We want to find the biaxial strain in the (100) plane at which Sr2ZnN2 (I4/mmm) has a band gap of 1.74 eV, give or take 0.01 eV. To find it, we run HSE06@PBE in GPAW 26.7.0. One thing to keep in mind: the structures were relaxed beforehand with a different method, PBEsol. We can only run the calculation at a fixed set of settings, namely -2, -1, 0, +1 and +2 %.

We start at -2 % and get 1.79 eV. So the opening run was at the edge of the range, and it gave too high a value. There is no room to go further out, which means every remaining candidate is on one side. We take -1 % next and get 1.77 eV. Right direction, not far enough. So we continue to 0 % and get 1.75 eV. This is close enough to the target of 1.74 eV, and we can stop.